Search over uniaxial strain along x for the target pressure of Re (hcp)

The goal is the uniaxial strain along x that brings the pressure of Re (hcp) to -3.6 GPa, with a tolerance of 0.7 GPa. The runs use PBE in the unnamed plane-wave code. For this question, the workflow performs runs at -2.5, -2, -1.5, -1, -0.5, +0.5, +1, +1.5, +2.5 and +3 % and at no intermediate setting.

At -0.5 %, the first calculation yields 1.8 GPa. The current result is too high, and stretching a crystal lowers the pressure in it. The next run therefore uses +0.5 % and yields -1.8 GPa.

A linear estimate from the last two runs puts the target near +1.00 %. We run at +1 %, the closest available setting, and obtain -3.5 GPa. This lies within the tolerance of the target, so the search ends here.